The question addressed is which of 13 crystals that contain barium reaches a formation energy of −0.6188 eV/atom, within 0.1000 eV/atom. The formation energy is obtained candidate by candidate from PBEsol calculations in Quantum ESPRESSO 7.5.

For each candidate, the volume per atom is available from earlier calculations. The values are as follows.

```
candidate          structure  volume per atom (Å³)
BaLaAlO4                I4mm                13.425
Ba2SrNb3O9             P-3m1                13.373
BaSiO3      cubic perovskite                10.874
K2BaS2                 P-3m1                31.715
BaSrHf2O6               Cmmm                14.056
BaNaHfBiO6             F-43m                14.191
BaNa6Sb                 R-3m                36.168
BaCa2Ti3O9              Cmmm                11.761
BaZrAl2O6             P4/mmm                10.451
BaSrW2O6              P4/mmm                12.776
BaSrNb2O6              Fm-3m                13.285
BaPbSO6                F-43m                15.220
BaCuPbO4                I4mm                13.693
```

In earlier results for crystals that contain barium, the crystals with a larger volume per atom mostly also have a higher formation energy. The search makes use of this. The search begins with Ba2SrNb3O9, which gives −2.9630 eV/atom. This is too low, so a crystal with a larger volume per atom is taken next. The choice is K2BaS2, with a volume per atom of 31.715 Å³, and it gives −1.4598 eV/atom. The value is below the target. A larger volume per atom is therefore sought, and BaNa6Sb (36.168 Å³) is calculated next, giving −0.1147 eV/atom. On the basis of the results so far and the rule that guided the search, the wanted crystal should have a volume per atom between 31.715 Å³ and 36.168 Å³. None of the remaining untried candidates lies in that range, so the search ends here without a match. The closest result was that of BaNa6Sb, with −0.1147 eV/atom.